The aim is to find the shear strain between [1-100] and [0001] that brings the mean nearest-neighbour distance of ZrTaC2 (R-3m) to 2.2287 Å, within a tolerance of 0.0020 Å. The calculations are carried out with LDA in VASP 6.6.1. Calculations could be carried out only at the following settings: 0, +1.5, +3 and +4.5 %.

The initial run at 0 % returned 2.2441 Å. Because the first run was made at the extreme setting and its result was too high, the search can proceed in one direction only. The run at +1.5 % followed and gave 2.2289 Å. The result agrees with the target of 2.2287 Å within the tolerance, so no further runs are needed. The search took two runs.